We want to find the thickness of a film with (110) faces at which ZnNi (P4/mmm) has a mean nearest-neighbour distance of 2.454 Å, give or take 0.002 Å. To find it, we run PBE in VASP. The set of possible runs is limited to 3.8, 5.8, 7.7 and 9.6 Å.

Starting at 9.6 Å, the result is 2.493 Å.

So the opening run was at the edge of the range, and it gave too high a value. There is no room to go further out, which means every remaining candidate is on one side. We take 7.7 Å next and get 2.489 Å.

The last step helped but didn't get us there, so we push on to 5.8 Å, which gives 2.477 Å.

We're closer but still short of the target, so we go on to 3.8 Å. That gives 2.455 Å.

That meets the target of 2.454 Å within the tolerance. The search took four runs in total.